This section determines the biaxial strain in the (100) plane at which ZrSnPb2O6 (Amm2) has a minimum direct gap of 3.243 eV, within 0.020 eV, using r2SCAN in GPAW. For this search, the permitted settings are -3, -2, -1 and 0 % and no others.

With the first setting, −3 %, the value is 3.302 eV. A value that is too high, from a first run at an extreme setting, leaves settings on one side only. Next in line was −1 %, which gave 3.093 eV. From a linear estimate through the last two runs, the target lies at about −2.4 %. The closest setting, −2 %, gives 3.255 eV. This lies within the tolerance, and the search ends here.

The table below gives every run in the order of execution.

| strain (%) | minimum direct gap (eV) |
|---|---|
| −3 | 3.302 |
| −1 | 3.093 |
| −2 | 3.255 |